Finding the volume per atom that gives PbTe (rock salt) the wanted pressure

Task: find the volume per atom at which the pressure of PbTe (rock salt) reaches 0.1 GPa, within 0.1 GPa. We answer this with revPBE+D4 calculations in the unnamed code. Pick the setting from this list: 32.38, 33.73, 34.404 and 35.079 Å³. Other values cannot be run.

First we calculate at 35.079 Å³. This gives -0.7 GPa. With 34.404 Å³ we get -0.5 GPa. We chose this setting because the last value was too low and a smaller volume means a higher pressure.

A linear estimate from the last two runs gives about 32.38 Å³. The nearest setting available is 32.38 Å³. There we get 2.1 GPa. A straight line through the last two runs reaches the target at about 33.94 Å³. The nearest available setting is 33.73 Å³. It gives 0.2 GPa. This is close enough to 0.1 GPa. We stop after four runs.